Selecting among crystals of space group Pnma by mean nearest-neighbour distance

Out of 11 crystals of space group Pnma, one with a mean nearest-neighbour distance of 2.54 Å is wanted, within 0.03 Å. The mean nearest-neighbour distance of each candidate is calculated separately, with SevenNet-0 in SevenNet.

Each candidate's mean atomic mass is already available and is shown in the table below.

```
candidate  mean atomic mass (u)
SnS                        75.4
NaCdAsO4                   39.2
YNi                        73.8
TiSe                       63.4
CaRuO3                     37.8
TiSO5                      22.8
In2O3                      55.5
LaVO3                      47.6
Ti2O3                      28.7
CsPbBr3                   116.0
Sr3SiO                     61.4
```

Earlier results for crystals of space group Pnma show that those with a higher mean atomic mass mostly have a larger mean nearest-neighbour distance. This guides the choice of candidates.

First, CaRuO3 is calculated, giving 2.08 Å.

The result is below the target. We therefore move to a crystal with a higher mean atomic mass, namely TiSe (63.4 u), which gives 2.55 Å.

This crystal meets the requirement, and the search ends here.